Calculations with VASP at the PBEsol level are used to find the share of In replaced by Ga at which Sc4AlIn3N8 (Cm) has a lattice parameter a of 20.41 Å ± 0.04 Å. Runs exist for 0, 33.3, 66.7 and 100 % only. Other settings are not covered.

Run 1: 66.7 %, result 20.19 Å.

This is too low. A single run does not show which direction raises the value, so a second run is made at 0 %. It gives 20.71 Å.

A straight line through the last two runs reaches the target at about 38 %. The nearest available setting is 33.3 %, which gives 20.42 Å.

This value meets the target within the tolerance, and the search is finished after three runs.